### Tuning the mean nearest-neighbour distance of MgTiO3 (R-3) through the pressure

At which pressure does the mean nearest-neighbour distance of MgTiO3 (R-3) reach 1.892 Å, within 0.001 Å? We answer this with a series of PET-OMAD-S calculations in UPET. Because the runs could be performed only at 0, 2.5, 5 and 7.5 GPa, the search for the wanted value is restricted to these settings.

The first run, at 7.5 GPa, gives 1.881 Å.
The value so far was too low. Because pressure usually brings the atoms closer together, the next run used 5 GPa, which gave 1.886 Å.
A linear estimate from the last two runs points to about 2.0 GPa, so we run at 2.5 GPa, the closest available setting, and obtain 1.892 Å.
The result falls within the tolerance, which ends the search after three runs.